The target is a minimum direct gap of 1.190 eV for Sb4Te3Se3 (single layer), within 0.007 eV. The setting to vary is the strain along a shortest lattice vector under uniaxial stress. Each run uses HSE06@PBE in GPAW 26.7.0. Before these calculations, the structures were relaxed with PBE. The available settings are 0, +0.75, +1.5 and +2.25 %, and no others.

Start at 0 %. The result is 1.280 eV. The first run sat at an end of the range. Its value was too high. So only the settings on one side are left. We try +1.5 % next and get 1.212 eV. A linear estimate from the last two runs gives about +1.99 %. The closest setting we can use is +2.25 %. The result is 1.177 eV. No available setting hits 1.190 eV. It lies between the results for +1.5 % and +2.25 %, and both are outside the tolerance. The best is +2.25 %, with 1.177 eV. A straight line between the two results gives about +1.97 %.